The task is to find, among 15 crystals that contain aluminium, one whose band gap is 0.9 eV, within 0.1 eV. Candidates are calculated one after another with LDA in GPAW 26.7.0. The geometries were taken from an earlier relaxation with r2SCAN+D3(BJ). The mean atomic mass of each candidate is already known and listed below:

| candidate | mean atomic mass (u) |
|---|---|
| ScAlCl6 (R3) | 35.6 |
| Al2SeS (P-6m2) | 41.2 |
| Al8Te4Se3S (P3m1) | 62.2 |
| Al2CdSnO6 (P-3m1) | 38.1 |
| AlB2PN2 (P3m1) | 17.9 |
| AlIn7S8 (Cm) | 68.0 |
| AlPS4 (I222) | 31.0 |
| AlB6N7 (Fmm2) | 13.6 |
| AlInSe2 (Cm) | 74.9 |
| Al2As3P4N3 (P3m1) | 37.1 |
| AlBN2 (Pmm2) | 16.5 |
| AlB7N8 (Fmm2) | 13.4 |
| AlCl3 (C2/m) | 33.3 |
| AlB3N4 (Pmm2) | 14.4 |
| AlB7N8 (Cm) | 13.4 |

For crystals that contain aluminium, earlier results show that the band gap is mostly smaller where the mean atomic mass is higher. We let this guide the search.

The first candidate is Al2SeS, with a band gap of 1.2 eV. The last value is too high. A higher mean atomic mass points to Al8Te4Se3S, at 62.2 u, which gives 0.9 eV. That matches the target within the tolerance. This crystal is the one we were looking for.